Among 12 crystals of space group C2/c that contain oxygen, one with a minimum direct gap of 4.0 eV, within 0.2 eV, was sought. Candidates were calculated one after another with r2SCAN, using VASP. Each candidate's mean atomic mass had been known before the search and is given here.

```
candidate  mean atomic mass (u)
CaMgSi2O6                 21.65
CaGe2O5                   33.17
CaSi2O5                   22.03
Nb2O5                     37.97
GaCuW2O8                  52.41
SbO2                      51.25
LaNbO4                    49.30
MgSiO3                    20.08
LuScSi2O7                 35.28
CaPb2O5                   66.81
VAg3O4                    54.82
CaSn2O5                   44.69
```

The search was guided by a trend seen earlier for crystals of space group C2/c that contain oxygen: where the mean atomic mass was higher, the minimum direct gap was mostly smaller.

First, LuScSi2O7 was taken, giving a minimum direct gap of 5.0 eV. To bring the value down, CaSn2O5 was calculated next, its mean atomic mass being 44.69 u and thus higher. The result was 2.2 eV. Drawing a straight line through the previous two results pointed to a mean atomic mass of about 38.64 u. Among those left, Nb2O5 (37.97 u) was closest. Its result was 3.2 eV. After three runs, the search ended without a match. The results so far and the rule that guided the search placed the mean atomic mass of the wanted crystal between 35.28 u and 37.97 u, but none of the untried candidates fell in that range. The closest result was that of Nb2O5, at 3.2 eV.